### Identifying a crystal with a given longitudinal speed of sound among crystals that contain zinc

The target is a longitudinal speed of sound of 4.2 km/s ± 0.1 km/s. Among 8 crystals that contain zinc, candidates are calculated one by one using PET-OMAD-S (UPET 0.3.1).

Previously calculated mean nearest-neighbour distances for all candidates are as follows.

| candidate | mean nearest-neighbour distance (Å) |
|---|---|
| ZnCdSe2 (R3m) | 2.490 |
| Zn2AsH (P4/mmm) | 2.143 |
| Zn3BeS4 (P3m1) | 2.234 |
| KZnAs (P6_3/mmc) | 2.786 |
| V2ZnCdO7 (C2) | 1.781 |
| Mg3ZnO4 (Pm-3m) | 2.116 |
| HgZnTe2 (P-4m2) | 2.689 |
| ZnCdW2O8 (P2) | 1.892 |

Candidates are ordered using a trend found earlier for crystals that contain zinc, in which a larger mean nearest-neighbour distance mostly goes with a lower longitudinal speed of sound. The first candidate, V2ZnCdO7, gives a longitudinal speed of sound of 5.3 km/s. This is above the target, so the next candidate has a larger mean nearest-neighbour distance: Mg3ZnO4, with a mean nearest-neighbour distance of 2.116 Å. It gives 8.5 km/s. Contrary to the rule, the result for Mg3ZnO4 is further from the target. Mean nearest-neighbour distance therefore does not fully control the result. Since the result is too high, the next candidate has a larger mean nearest-neighbour distance. KZnAs, with 2.786 Å, gives 4.2 km/s. This crystal meets the criterion. The search ends after three runs.